### Matching a target effective electron mass within crystals that contain magnesium

Which of 12 crystals that contain magnesium has an effective electron mass of 0.23 mₑ, within 0.03 mₑ? We calculate the effective electron mass one candidate at a time with PBE in VASP. A relaxation with PBEsol provides the crystal structures for these calculations.

For each candidate, the band gap is already known from earlier calculations:

| candidate | structure | band gap (eV) |
|---|---|---|
| MgZnS2 | P3m1 | 2.5 |
| MgCd2Se3 | P3m1 | 1.1 |
| Mg2SiO4 | spinel | 4.9 |
| Mg2ZnCdO4 | R-3m | 1.8 |
| MgAg6Cl8 | Fm-3m | 1.2 |
| MgZnCdO3 | P3m1 | 0.6 |
| Mg2CdHgTe4 | Cm | 1.0 |
| Mg2TiSnO6 | R3 | 3.2 |
| MgZn2HgTe4 | I-42m | 1.0 |
| MgSiO3 | C2/m | 4.6 |
| Mg2VBO6 | R3 | 2.9 |
| MgZnGeO3 | P3m1 | 0.6 |

Earlier results for crystals that contain magnesium show that those with a larger band gap mostly have a larger effective electron mass, and this guides the choice.

For Mg2SiO4, the first candidate, we get 0.39 mₑ.

To bring the value down, we take MgSiO3, a crystal with a smaller band gap of 4.6 eV. The result is 0.39 mₑ.

The last value lies above the target, so the next candidate needs a smaller band gap. We choose Mg2TiSnO6 (3.2 eV), which gives 0.84 mₑ.

For Mg2TiSnO6, the value moves the wrong way despite its band gap. So band gap is not the only factor, and the search continues. We are above the target and move to a smaller band gap: Mg2ZnCdO4, at 1.8 eV, yields 0.26 mₑ.

This crystal is the one the search looks for, so it ends here.